Among 9 crystals that contain titanium, I want the one whose formation energy comes to -0.404 eV/atom within 0.100 eV/atom. The formation energy is calculated with MACE-MPA-0 in MACE, candidate by candidate.

The volume per atom of every candidate is known from earlier calculations. I list them here.

| candidate | structure | volume per atom (Å³) |
|---|---|---|
| TiSn2O6 | C2 | 13.2 |
| Ti2V2SiGe | P4mm | 14.7 |
| Ba2Ti3PbO9 | P3m1 | 13.3 |
| TiMnCu2S4 | I-42m | 19.6 |
| Ti3Ta | Fm-3m | 17.2 |
| Mg2HfTiO6 | R3 | 11.2 |
| Ti2AgSbO6 | R3 | 14.3 |
| CeTi2Ge2Sb | P4mm | 21.4 |
| TiVCN | P3m1 | 9.2 |

For crystals that contain titanium, earlier results suggest that the formation energy is mostly higher where the volume per atom is larger. I pick candidates on that basis.

First candidate: TiVCN. Its formation energy comes out as -0.988 eV/atom.

Too low, so next a crystal with a larger volume per atom: TiSn2O6, at 13.2 Å³. It gives -2.173 eV/atom.

For TiSn2O6 the value went the wrong way despite its volume per atom, so the rule of thumb does not hold every time. The search continues. Since the value is too low, I pick TiMnCu2S4, whose volume per atom is larger at 19.6 Å³. Result: -0.723 eV/atom.

Linear estimate: a volume per atom of about 21.0 Å³. Among the remaining crystals CeTi2Ge2Sb comes closest at 21.4 Å³. It gives -0.439 eV/atom.

That is the one. I stop here.